**Finding the thickness of a film with (100) faces that gives Y2Sc2InN5 (C2/m) a chosen work function**

At what thickness of a film with (100) faces does the work function of Y2Sc2InN5 (C2/m) reach 4.005 eV, to within 0.020 eV? We answer this with calculations using LDA in CP2K 2026.2. We did not relax the structures with the same method: that step had already been done with PBEsol. The choice is restricted to 4.8, 9.5, 14.3 and 19.1 Å, since these are the only settings at which a run can be made.

Our first calculation is made at 19.1 Å. It gives 3.610 eV.
Starting at an end of the range gave a value that was too low. That leaves a single direction to search in, and the next choice is 9.5 Å. It yields 3.668 eV.
The last step went the right way but not far enough, so we go on to 4.8 Å. This gives 4.002 eV.
The search is finished, since this value is close enough to 4.005 eV. It took three runs.